We want to know the pressure for which the mean nearest-neighbour distance of Ti3AlN (Pm-3m) comes to 2.192 Å within 0.001 Å. Calculations with LDA, carried out in CP2K 2026.2, will tell us. You are limited to the settings 0, 1.5, 3 and 6 GPa, and no runs can be made at values in between.

A first run at 3 GPa gives a value of 2.181 Å.

Our current result is too low, and we know that pressure usually brings the atoms closer together. This tells us which side of the range to search, and the next run, with 1.5 GPa, gives 2.187 Å.

If we draw a straight line through the two most recent results, it meets the target near 0.2 GPa. We therefore run at 0 GPa, the closest setting we can use, and get 2.193 Å.

This lies within the tolerance of the target, so the search ends here.